To find the share of Cu replaced by Pd that brings the mean nearest-neighbour distance of Cu3AsP (Pmm2) to 2.374 Å (tolerance 0.002 Å), we ran a series of PBEsol calculations in GPAW. Only the settings 0, 16.7, 66.7, 83.3 and 100 % are accessible in the present set of runs.

We started at 100 %, which gives 2.391 Å. 83.3 % was tried next, because the first run, made at the end of the range of settings, gave a value that was too high and left candidates on one side only. It gave 2.374 Å. No further settings were tried, as this value falls within the tolerance. The search thus required two runs.